Target: a minimum direct gap of 1.989 eV, within 0.060 eV, among 11 crystals that contain magnesium. Candidates were calculated one by one with r2SCAN in GPAW 26.7.0.

From earlier calculations, the candidates have the following mean nearest-neighbour distances:

\begin{tabular}{lr}
\hline
candidate & mean nearest-neighbour distance (Å) \\
\hline
MgSb2C2 (P-3m1) & 2.263 \\
Mg2C (antifluorite) & 2.350 \\
MgHgTeSe (Pmm2) & 2.676 \\
CaMg2BiAs (P3m1) & 2.827 \\
Mg3HgTe2S2 (P3m1) & 2.579 \\
MgPbS2 (I4/mcm) & 2.648 \\
Mg4TeSe3 (Pm-3m) & 2.804 \\
MgWN2 (P6\_3/mmc) & 2.129 \\
MgCdHgSe3 (P3m1) & 2.620 \\
MgGeP2 (I-42d) & 2.387 \\
RbMgScN2 (P-4m2) & 2.329 \\
\hline
\end{tabular}

The choice is guided by earlier results for crystals that contain magnesium: in these, a larger mean nearest-neighbour distance usually comes with a smaller minimum direct gap. Starting with Mg3HgTe2S2, we obtain 1.048 eV. The result is below the target, so we moved to MgSb2C2, whose mean nearest-neighbour distance is smaller at 2.263 Å. It gives 2.109 eV. Linearly, the target should lie at a mean nearest-neighbour distance of about 2.299 Å. The nearest remaining crystal is RbMgScN2 (2.329 Å), which gives 2.587 eV. With RbMgScN2 the result drifted away from the target, against expectation from the mean nearest-neighbour distance. So the mean nearest-neighbour distance is not all that counts, and we went on. Since the value is too high, we move to a larger mean nearest-neighbour distance. The candidate is MgGeP2 (2.387 Å), which gives 1.739 eV. The last two results, taken on a straight line, point to a mean nearest-neighbour distance near 2.370 Å. Next is Mg2C, closest at 2.350 Å. It gives 1.959 eV. That identifies the crystal sought, and no further candidates are needed.